For Sr3HfTi2O9 (P4/mmm), where does the density hit 5.904 g/cm³, to within 0.010 g/cm³, as we vary the biaxial strain in the (110) plane? We find out with r2SCAN in VASP. We're limited here, because the only settings available for a run are -1.6, -0.8, 0, +0.8 and +1.6 %.

First we try 0 %. That gives 5.961 g/cm³. What we have so far is too high. Physics helps here: stretching a crystal usually lowers its density. Following that, the next setting is +1.6 %, and it gives 5.834 g/cm³. Following a straight line through the last two results lands us near +0.72 %. Running at the closest setting, +0.8 %, we get 5.897 g/cm³. So +0.8 % is the setting we were after, with 5.897 g/cm³ against a target of 5.904 g/cm³. That took three runs.